## The net spin moment per atom across films with (001) faces: looking for a given value

This section searches 9 films with (001) faces for one with a net spin moment per atom of 1.765 μB. A deviation of 0.060 μB is allowed. Each candidate is calculated separately with revPBE in SIESTA. The crystal structures had been relaxed with PBE before these calculations. The table below lists the density of states near the Fermi level of each candidate. These values come from earlier calculations.

| candidate | crystal structure | film | DOS within 0.2 eV of the Fermi level (states/eV per atom) |
|---|---|---|---|
| VO2(001) | C2/m | 6.2 Å | 0.3 |
| TiVSi4(001) | P2/c | 6.1 Å | 0.6 |
| Mn3CoB4(001) | – | 8 Å, Co at the surface | 0.6 |
| HfCo2Ni2As2(001) | – | 8 Å, Co at the surface | 1.1 |
| MnB(001) | – | 8 Å, Mn at the surface | 0.7 |
| Co(001) | fcc | 5.3 Å | 1.5 |
| Fe4Ni(001) | I4/mmm | 7.1 Å | 1.3 |
| Mn3FeB4(001) | – | 8 Å, Fe at the surface | 0.6 |
| Mn3CrB4(001) | – | 8 Å, Cr at the surface | 0.7 |

The choice of candidate follows earlier results. For films with (001) faces, the density of states near the Fermi level and the net spin moment per atom mostly rise together. The first crystal to be calculated is Mn3CoB4(001). It gives 0.759 μB. The last result is below the target. So I looked for a higher density of states near the Fermi level. HfCo2Ni2As2(001) has a density of states near the Fermi level of 1.1 states/eV per atom and gives 0.422 μB. For HfCo2Ni2As2(001), the value went further from the target. This does not fit the rule of thumb. The density of states near the Fermi level alone does not decide the result. I continued the search. Since the value is too low, the search moves to a higher density of states near the Fermi level. The next candidate is Co(001), with 1.5 states/eV per atom. It gives 1.805 μB. The result lies within the tolerance. This crystal is the answer, found after three runs.